Using PET-OMat-S in UPET 0.3.1, we search for the biaxial strain in the (001) plane at which the volume per atom of NbP (I4_1md) equals 16.28 Å³ to within 0.02 Å³. The only settings at which we can run the calculation are 0, +0.75, +1.5 and +2.25 %.

The search opens with a run at +1.5 %, which gives 16.42 Å³. To correct a value that is too high, we use the fact that stretching a crystal usually gives it more volume. It points to +0.75 % as the next setting, for which we find 16.28 Å³. This meets the target of 16.28 Å³ within the tolerance, which brings the search to an end.